Our aim is to find the pressure at which In (I4/mmm) has a c-axis Drude plasma energy of 10.452 eV, within 0.030 eV. To this end we carry out a series of PBE calculations in VASP. The calculations, however, can be carried out only at 0, 1, 2, 3 and 4 GPa, so any answer has to come from among these settings.

Starting at 0 GPa, we obtain 9.857 eV. A value that is too low at an end of the range tells us which way to go, since settings exist on one side only. The next step is 1 GPa, and this run gives 10.048 eV. The straight line through the two most recent runs crosses the target at about 3.1 GPa. Taking the closest available setting, 3 GPa, we find 10.362 eV. If we draw a straight line through the last two results, it meets the target at roughly 3.6 GPa. We therefore run at 4 GPa, the closest setting available, and obtain 10.470 eV. Since this is within the tolerance of the target, the search ends at this point.

The table below collects all of the runs just described, listed in the order in which they were carried out.

| pressure (GPa) | c-axis Drude plasma energy (eV) |
|---|---|
| 0 | 9.857 |
| 1 | 10.048 |
| 3 | 10.362 |
| 4 | 10.470 |